The question considered here is which biaxial strain in the (0001) plane gives SiGePb2N4 (P3m1) a volume per atom of 16.08 Å³, to within 0.04 Å³. It is answered with r2SCAN+rVV10 calculations carried out in the unnamed plane-wave code. The set of settings at which calculations were possible is limited to -1, 0, +1 and +2 %.

A first run is made at 0 %, giving 15.81 Å³.

At this stage the result is too low. It is known that stretching a crystal usually gives it more volume, and the search therefore moves to +2 %. This setting gives 16.36 Å³.

The last two results, joined by a straight line, indicate a setting of about +1.0 %. The next run uses the closest available value, +1 %, and gives 16.09 Å³.

This value meets the target of 16.08 Å³ within the tolerance, so no further runs are required.